The task is to find the biaxial strain in the (0001) plane at which the minimum direct gap of CuRhO2 (R-3m) reaches 1.208 eV, within 0.010 eV. This is answered by calculations with PBE in FLEUR. The structures entering these calculations were taken from an earlier relaxation with PBEsol. Runs are possible at -1.5, 0, +1.5 and +3 %, and at no intermediate or other setting.

The first run, at 0 %, gives 1.077 eV. This value is too low. Since a single run does not show in which direction to move, a second run is made at -1.5 %. It gives 0.993 eV. The straight line through the two most recent results meets the target at roughly +2.3 %. At +3 %, the nearest setting available, the result is 1.211 eV. This lies within the tolerance of the target value, and no further runs are needed.